The question is which pressure gives HfO2 (P4_2/nmc) a volume per atom of 10.940 Å³, allowing a deviation of 0.020 Å³. I answer it with CP2K 2026.2, at the PBE level. The available settings are limited to 0, 2, 4 and 8 GPa. No other settings can be run.

A first calculation at 0 GPa yields 11.132 Å³. I next try 4 GPa, because the current value is too high and pressure lowers the volume per atom. The run gives 10.889 Å³. With the target enclosed by the runs at 0 GPa and 4 GPa, I take 2 GPa from the interval between them and obtain 11.001 Å³. The target of 10.940 Å³ lies between the results for 2 GPa and 4 GPa, which are neighbouring settings, but neither result is within the tolerance. The closest is 4 GPa, with 10.889 Å³. A straight line between the two results reaches the target at about 3.1 GPa.